# Finding the biaxial strain in the (0001) plane that gives Al2GaInO6 (R3) the wanted density

The task here is to find the biaxial strain in the (0001) plane at which Al2GaInO6 (R3) has a density of 5.339 g/cm³, allowing 0.010 g/cm³ either way. The calculations use PBE in the unnamed code. I can only run the calculation at the following settings: 0, +1, +2 and +3 %.

I begin at 0 %, which gives 5.556 g/cm³. My result is too high at this point. Since stretching a crystal usually lowers its density, the next setting should be +2 %. It gives 5.407 g/cm³. A linear estimate based on the last two runs gives about +2.9 %. Since +3 % is the nearest setting available, I run it and find 5.333 g/cm³. That is close enough to the target of 5.339 g/cm³, and I stop after three runs.